## Candidates for a target band gap among crystals of space group R32 that contain oxygen

Among 12 crystals of space group R32 that contain oxygen, a crystal with a band gap of 3.74 eV ± 0.10 eV is sought. Candidates are calculated one by one with HSE06@PBE in GPAW. Lattice parameters and atomic positions come from an earlier relaxation with PBEsol. Known mean atomic mass of the candidates:

\begin{tabular}{lr}
\hline
candidate & mean atomic mass (u) \\
\hline
BaZrAl2O6 & 37.85 \\
LaYAl2O6 & 37.78 \\
SrHfGa2O6 & 50.16 \\
SrZrGa2O6 & 41.43 \\
ZnCdC2O6 & 29.78 \\
SrZrAl2O6 & 32.88 \\
LuYAl2O6 & 41.38 \\
LiTa2AgO6 & 57.27 \\
GaInO3 & 46.51 \\
GeO2 & 34.88 \\
Cs12Br5Cl3O2 & 96.94 \\
NaLiBi2O6 & 54.39 \\
\hline
\end{tabular}

Trend for crystals of space group R32 that contain oxygen from earlier results: higher mean atomic mass, mostly smaller band gap. The search follows this trend.

Run 1: ZnCdC2O6, band gap 5.15 eV. This is too high, so a crystal with a higher mean atomic mass is next: GaInO3, with a mean atomic mass of 46.51 u. It gives 3.24 eV. From the last two results, a linear estimate places the target at a mean atomic mass of about 42.13 u. The candidate nearest to this is SrZrGa2O6, with a mean atomic mass of 41.43 u. It gives 5.11 eV. Search ended without a match. From the results obtained and the search rule, the wanted crystal should have a mean atomic mass between 41.43 u and 46.51 u. No untried candidate falls in this interval. Closest result: GaInO3, with 3.24 eV.